### Which of the crystals that contain fluorine has the minimum direct gap we want

Take 10 crystals that contain fluorine. We're looking for a minimum direct gap of 9.043 eV, to within 0.300 eV. We compute one candidate at a time, with r2SCANh in VASP. One thing to know: the crystal structures came from an earlier relaxation with PBEsol.

We don't have to calculate the mean atomic mass. It's already known for every candidate:

```
candidate  structure  mean atomic mass (u)
CdF2          rutile                 50.14
Na2ScCuF6      Fm-3m                 26.85
MnF2          rutile                 30.98
BaMnAsF       P4/nmm                 71.55
MgF2          rutile                 20.77
ScAgF4        P4/mmm                 38.14
Au4PF          P-43m                139.64
AgHF2           R-3m                 36.72
NaHF2           R-3m                 15.50
FeF3            R-3c                 28.21
```

We look at earlier results for crystals that contain fluorine. Those with a higher mean atomic mass mostly show a smaller minimum direct gap. So we choose with that in mind.

1. For CdF2, the minimum direct gap is 4.560 eV. That's our starting point.
2. Too low. So next we want a lower mean atomic mass. That's MgF2, at 20.77 u. It gives 9.017 eV.

That is within the tolerance of the target. So we have found it, after two runs.